Which strain along [001] under uniaxial stress gives AlAs (zinc blende) a mean nearest-neighbour distance of 2.456 Å? A result within 0.001 Å counts as a hit. Runs are made with PBEsol in VASP 6.6.1. Only a fixed set of settings is available. These are -1.6, -0.8, 0, +0.8 and +1.6 %.

The first setting tried is +0.8 %. It yields 2.462 Å. So far the result is too high. Since stretching a crystal usually moves its atoms apart, we move to -0.8 %. The result is 2.458 Å. The last two runs give a linear estimate of about -1.60 %. The nearest available setting is -1.6 %. There we get 2.456 Å. The tolerance is met. The search took three runs in total.